Which biaxial strain in its plane brings the mean nearest-neighbour distance of PtTe2 (single layer) to 2.690 Å, give or take 0.002 Å? The calculations below, done with PET-OMAD-S in UPET, settle it. Keep in mind that calculations could only be done for 0, +1, +2 and +4 %.

Starting at 0 %, the result is 2.681 Å. So far the result is too low, and stretching a crystal usually moves its atoms apart. That points to +1 %, and running it gave 2.689 Å. With that, the target is met within tolerance and no further runs are needed.